## Finding a target minimum direct gap among crystals of three elements

This search goes through 13 crystals of three elements, calculating the minimum direct gap of each in turn with HSE06 in VASP 6.6.1, until one reaches 1.0 eV within 0.2 eV. Structures used here were relaxed beforehand with PBEsol. The table below lists the mean atomic mass of each candidate, which is already known.

```json
[
  {"candidate": "HfTiO4", "structure": "P6_3", "mean atomic mass (u)": 48.39},
  {"candidate": "ScNbF8", "structure": "Amm2", "mean atomic mass (u)": 28.98},
  {"candidate": "HfGe3O8", "structure": "C2/m", "mean atomic mass (u)": 43.70},
  {"candidate": "B2SbAs", "structure": "R3m", "mean atomic mass (u)": 54.58},
  {"candidate": "SiGeO4", "structure": "F-43m", "mean atomic mass (u)": 27.45},
  {"candidate": "Zn6TeS5", "structure": "P31m", "mean atomic mass (u)": 56.68},
  {"candidate": "TaVO5", "structure": "P-1", "mean atomic mass (u)": 44.56},
  {"candidate": "Au2BrCl", "structure": "P3m1", "mean atomic mass (u)": 127.32},
  {"candidate": "OsTeSe", "structure": "Pmn2_1", "mean atomic mass (u)": 132.27},
  {"candidate": "Ga4PN3", "structure": "P-43m", "mean atomic mass (u)": 43.99},
  {"candidate": "Ca2OsH6", "structure": "Fm-3m", "mean atomic mass (u)": 30.71},
  {"candidate": "Ag2ClF", "structure": "P4/mmm", "mean atomic mass (u)": 67.55},
  {"candidate": "Sc2Sn2O7", "structure": "Fd-3m", "mean atomic mass (u)": 39.94}
]
```

The choice is guided by earlier results for crystals of three elements: where the mean atomic mass is higher, the minimum direct gap is mostly smaller.

1. The first candidate is SiGeO4, and its minimum direct gap comes out as 6.2 eV.
2. With the value too high, Au2BrCl is tried next for its higher mean atomic mass of 127.32 u. Result: 1.0 eV.

The search ends here, after two runs: this crystal meets the target, 1.0 eV.